At which biaxial strain in the (0001) plane does the band gap of Li2TaNbO6 (R-3) reach 2.81 eV, within 0.01 eV? We answer this with PBE calculations in SIESTA 5.4.2. The crystal structures come from a prior relaxation with PBEsol. We can run calculations only at -2, -1, 0, +1 and +2 %.

We start at -1 % and obtain 2.83 eV.

This is too high, and one run does not show which way to move, so the second run goes to +1 %. It gives 2.78 eV.

A straight line through the two latest results meets the target near -0.2 %, so the next run uses 0 % and returns 2.81 eV.

With the result inside the tolerance around the target of 2.81 eV, the search finishes after three runs.